# Searching crystals of 5 elements for a chosen volume per atom

The task: find, among 11 crystals of 5 elements, a crystal whose volume per atom comes within 0.6 Å³ of 24.0 Å³. UPET 0.3.1 computes one candidate after the other with PET-MAD-S 1.6. The mean atomic mass of every candidate is already known, as the table below lists.

\begin{tabular}{lr}
\hline
candidate & mean atomic mass (u) \\
\hline
Al2Ga3In2BP8 (Pm) & 47.0 \\
CaLiLaHf3O9 (P3m1) & 57.7 \\
Cs2InAgCl4F2 (I4/mmm) & 66.8 \\
Zn2Pb2SbAsP2 (P1) & 100.5 \\
NaSc2AgTeSe3 (Pmmm) & 73.2 \\
AlGaIn2As2P2 (Pm) & 67.3 \\
AlGaIn2Sn8P4 (P-6m2) & 87.5 \\
BaSrHfTiO6 (F-43m) & 54.7 \\
Y3ScAl4In4N12 (P3m1) & 43.6 \\
ZrHfTiRuN4 (Pm) & 59.3 \\
Ga4Au4TeSe6S (Amm2) & 106.3 \\
\hline
\end{tabular}

For crystals of 5 elements, earlier results link the two properties: where the mean atomic mass is higher, the volume per atom is mostly larger too. That pattern steers the search.

The first candidate is Al2Ga3In2BP8, and its volume per atom comes out at 20.4 Å³. The result falls short. The next candidate, CaLiLaHf3O9, has a higher mean atomic mass of 57.7 u and yields 13.8 Å³. CaLiLaHf3O9 goes the wrong way, which shows that the mean atomic mass alone does not decide the outcome. We carry on. Since the value lies below the target, we choose AlGaIn2Sn8P4 for its higher mean atomic mass, 87.5 u. Its result is 24.1 Å³. This crystal fits the target, and the search finishes after three runs.